### Which of the films with (111) faces that contain iron has the wanted maximum atomic spin moment

The target is a maximum atomic spin moment of 2.399 μB, within 0.030 μB. There are 12 films with (111) faces that contain iron to choose from. Each is calculated in turn with PBEsol in FLEUR MaX-R8.1.

The density of states near the Fermi level of every candidate is known from earlier calculations. We list them below.

| candidate | crystal structure | film | DOS within 0.2 eV of the Fermi level (states/eV per atom) |
|---|---|---|---|
| Fe2Au(111) | – | 7 Å, Fe at the surface | 1.52 |
| Fe3Pt(111) | – | 8 Å, Pt at the surface | 1.22 |
| Fe(111) | bcc | 12.1 Å | 1.22 |
| Fe3Ge(111) | Cu3Au type | 4.1 Å | 1.09 |
| FeCu(111) | – | 8 Å, Fe at the surface | 1.01 |
| Fe6PdPt(111) | – | 8 Å, Pd at the surface | 1.17 |
| Fe2Co3Pt15(111) | – | 11 Å, Fe at the surface | 1.38 |
| Fe13Mo2(111) | – | 12 Å, Mo at the surface | 0.83 |
| FeNi3(111) | Cu3Au type | 4.0 Å | 1.16 |
| Fe6AuPt(111) | – | 8 Å, Au at the surface | 1.10 |
| Fe3Pd(111) | Cu3Au type | 6.4 Å | 1.30 |
| Fe6NiPt(111) | – | 8 Å, Ni at the surface | 1.26 |

For films with (111) faces that contain iron, earlier results link the density of states near the Fermi level and the maximum atomic spin moment. A higher density of states near the Fermi level mostly means a larger maximum atomic spin moment. The choice of candidates follows this rule.

Fe6PdPt(111) is the first candidate. It gives 2.819 μB. The value exceeds the target. Fe13Mo2(111), whose density of states near the Fermi level is lower at 0.83 states/eV per atom, is calculated next. It gives 2.357 μB. The value falls short of the target. FeCu(111), whose density of states near the Fermi level is higher at 1.01 states/eV per atom, is calculated next. It gives 2.594 μB. This search closes without a result. The target is 2.399 μB. The results so far place the wanted density of states near the Fermi level between 0.83 states/eV per atom and 1.01 states/eV per atom. No untried candidate has a value there. The best result was 2.357 μB, for Fe13Mo2(111).